The question addressed was which of 10 crystals with the cubic perovskite structure would have a lattice parameter a of 4.9149 Å with a tolerance of 0.0800 Å. Calculations with SevenNet-0 in SevenNet 0.13.0 were performed on one candidate at a time.

For all candidates, the mean atomic mass was available beforehand. The values are listed below.

```
candidate	mean atomic mass (u)
RbCdBr3	88
SrNbO3	46
BaNbO3	56
CsSnI3	126
MgTaO3	51
KMgF3	24
CsNbS3	64
CaNbO3	36
CsCdI3	125
SiPbO3	57
```

Earlier results for crystals with the cubic perovskite structure showed that those with a higher mean atomic mass mostly had a larger lattice parameter a, and this guided the choice of candidates.

The first candidate was CaNbO3, whose lattice parameter a came out as 4.0480 Å.

To raise the result, a candidate with a higher mean atomic mass was selected, namely CsNbS3 (64 u). It gave 4.9350 Å.

The crystal was therefore the one sought, and the search concluded.